**Choosing the share of Al replaced by In for a desired density of states near the Fermi level in AlFeCo2 (Heusler)**

The density of states near the Fermi level of AlFeCo2 (Heusler) depends on the share of Al replaced by In, and the task is to find the setting at which it equals 0.522 states/eV per atom within 0.006 states/eV per atom. All calculations use PBEsol in VASP 6.6.1. For this question, the available settings are 0, 33.3, 66.7 and 100 %. Runs at any setting in between cannot be made.

The first calculation, at 66.7 %, gives 0.563 states/eV per atom.

This is too high, and a single run does not show which way the setting should move, so a second run is made at 0 %. It gives 0.475 states/eV per atom.

A straight line through the last two results reaches the target at about 36 %. The nearest available setting is 33.3 %, which gives 0.519 states/eV per atom.

With this result the target of 0.522 states/eV per atom is met within the tolerance, and the search ends.